**Protocol: selecting one of the crystals of space group Pmm2 by its minimum direct gap**

I want to find, among 13 crystals of space group Pmm2, one with a minimum direct gap of 2.10 eV, within 0.06 eV. I compute the candidates one after another with LDA in SIESTA.

Earlier calculations give the following volume per atom for the candidates.

```
candidate,volume per atom (Å³)
ZnSn3O4,16.67
MgZnTeSe,27.20
LiZr2BiS6,24.94
MgCdTeSe,29.92
In2BrClO2,19.59
MgHgTeSe,30.30
BaHf2PbO6,13.84
ZnBeTeSe,21.39
AlInSbAs,27.98
TaSn2BiO6,15.77
ZrTiN2Cl2,17.18
WMo3Se8,19.53
Al3Ga3As5N,20.29
```

Among crystals of space group Pmm2, a larger volume per atom has mostly gone with a smaller minimum direct gap in earlier results. I let this guide my choice.

1. I start with MgCdTeSe. Its minimum direct gap comes out as 1.27 eV.
2. The value is below the target. I move to LiZr2BiS6, whose volume per atom is smaller (24.94 Å³), and obtain 1.32 eV.
3. Too low. The next candidate has a smaller volume per atom: In2BrClO2 (19.59 Å³). The result is 2.13 eV.

This crystal is the one I was looking for, so the search ends here.